### Finding a set band gap among crystals of space group R3m

Aim: find which of 10 crystals of space group R3m has a band gap of 1.904 eV, within 0.070 eV. The band gap is calculated with revPBE in FLEUR MaX-R8.1, one candidate at a time. The crystal structures were relaxed beforehand with PBEsol, a different method. Each candidate's mean atomic mass is already available:

| candidate | mean atomic mass (u) |
|---|---|
| BaTiO3 | 46.6 |
| Al2BiAs | 84.5 |
| TlSbPBr | 109.3 |
| GaInN2 | 53.1 |
| Al2SbP | 51.7 |
| VAlGe2 | 55.8 |
| SnSeS | 76.6 |
| ZrNbC | 65.4 |
| GeSnSeS | 75.6 |
| SrAg4SbP | 96.0 |

For crystals of space group R3m, earlier results link mean atomic mass and band gap. A higher mean atomic mass mostly comes with a smaller band gap. The choice below follows this. The first candidate, TlSbPBr, gives 0.000 eV. The result is too low. Next is a crystal with a lower mean atomic mass: ZrNbC, with 65.4 u. It gives 0.000 eV. The last result is too low, so the search moves to a lower mean atomic mass. BaTiO3 (46.6 u) gives 2.398 eV. A straight line through the last two results puts the target at a mean atomic mass of about 50.5 u. Of the candidates left, Al2SbP comes nearest with 51.7 u, and it gives 0.498 eV. Search ended. Based on the results so far and the search rule, the wanted crystal should have a mean atomic mass between 46.6 u and 51.7 u. No untried candidate lies in this range. The closest result was that of BaTiO3, with 2.398 eV.